AlCu2BS4 (I-4): the biaxial strain in the (001) plane that gives a chosen mean nearest-neighbour distance

The question here is the biaxial strain in the (001) plane at which the mean nearest-neighbour distance of AlCu2BS4 (I-4) comes to 2.0818 Å, within 0.0007 Å. It is answered by calculations with r2SCAN in the unnamed code. Calculations can be done at -0.8, 0, +0.8 and +1.6 % and at no other setting.

Starting at 0 %, the result is 2.0731 Å. It is known that stretching a crystal usually moves its atoms apart. With the current value too low, the search continues at +1.6 %, which yields 2.0822 Å.

This is within the tolerance, and the search ends. Interpolation between the runs places an exact value of 2.0818 Å at about +1.530 %.